The aim is to find the biaxial strain in the (0001) plane at which SiC (P6_3mc) has a mean nearest-neighbour distance of 1.9061 Å, within 0.0004 Å. The runs use PBE in VASP 6.6.1. Runs can be made at 0, +1.2, +2.4 and +3.6 % only.

At +3.6 %, the first result is 1.9070 Å. So far the value was too high. The search moved to +1.2 % because stretching a crystal usually moves its atoms apart. This run gave 1.9041 Å. A linear estimate from the last two runs puts the target near +2.9 %. The closest setting is +2.4 %, which gives 1.9059 Å. The value is within the tolerance of the target, so the search stopped.

A full list of the runs follows. The table keeps the order in which they were made.

| strain (%) | mean nearest-neighbour distance (Å) |
|---|---|
| 3.6 | 1.9070 |
| 1.2 | 1.9041 |
| 2.4 | 1.9059 |